### Which of the crystals that contain aluminium has the wanted formation energy

This page tracks a search among 14 crystals that contain aluminium. The goal is a formation energy of -0.410 eV/atom, give or take 0.090 eV/atom. Candidates are calculated one by one with r2SCAN in VASP 6.6.1.

We already have mean nearest-neighbour distances for all candidates from earlier calculations. They are listed below.

| candidate | structure | mean nearest-neighbour distance (Å) |
|---|---|---|
| AlBiO3 | R3m | 1.94 |
| AlCuAg | I4mm | 2.59 |
| ScAl2InN4 | P2/m | 2.11 |
| CaAlBiO | P6_3mc | 2.17 |
| AlTlCdTe4 | I-4 | 2.70 |
| Ti6AlSnC2 | Fm-3m | 2.28 |
| LaTiAl2O6 | Imm2 | 1.94 |
| Y3AlInN5 | R3m | 2.33 |
| Al5W3 | Pmmm | 2.67 |
| AlTlH4 | I4/mcm | 1.89 |
| Al5AuS8 | F-43m | 2.34 |
| Mg2AlAgS4 | Ama2 | 2.33 |
| HfAlNi | P-62m | 2.55 |
| Al3Ag | Cmmm | 2.83 |

In earlier results for crystals that contain aluminium, candidates whose mean nearest-neighbour distance is larger mostly have a formation energy that is higher. We rely on this when choosing.

Candidate 1 is LaTiAl2O6. It gives -3.330 eV/atom. Too low. We move to a larger mean nearest-neighbour distance and try Al3Ag (2.83 Å). The result is 0.019 eV/atom. A straight line through the last two points hits the target near a mean nearest-neighbour distance of 2.72 Å. The best remaining match is AlTlCdTe4, at 2.70 Å. Its result is -0.426 eV/atom. This crystal meets the target of -0.410 eV/atom within the tolerance. We stop here, after three runs.